Using r2SCAN in VASP, the strain along [0001] under uniaxial stress was adjusted from run to run to bring the uniaxial stress of Al3Pt2 (P-3m1) to 3.139 GPa, within 0.700 GPa. The available settings are limited to -2.4, -1.2, +1.2 and +2.4 %.

At -1.2 %, the starting point, the result is -3.445 GPa. It is known that more stretching needs more tensile stress. As the value at this point was too low, +2.4 % was chosen next and returned 5.870 GPa.

On a straight-line estimate the target falls at about +1.3 %, so the next run is at the nearest setting, +1.2 %. It gives 3.081 GPa. The result falls within the tolerance, which completes the search.